I tried to determine the biaxial strain in the (110) plane at which BaSnO3 (cubic perovskite) reaches a strain normal to the plane of 1.56 %, allowing a deviation of 0.10 %. All runs were done with PET-OMAD-S in UPET. I could only run the calculations at -2.4, -1.2, +1.2 and +2.4 %.

My first run, at +1.2 %, gave −0.72 %. Because a crystal that is stretched in a plane usually gets thinner across it, and my value was too low, I tried −1.2 % next and obtained 0.76 %.

The straight line through the two most recent points meets the target at about −2.5 %, so I chose −2.4 % as the nearest possible setting. This gave 1.58 %. Because this result is within the tolerance of the target, I did not need any further runs.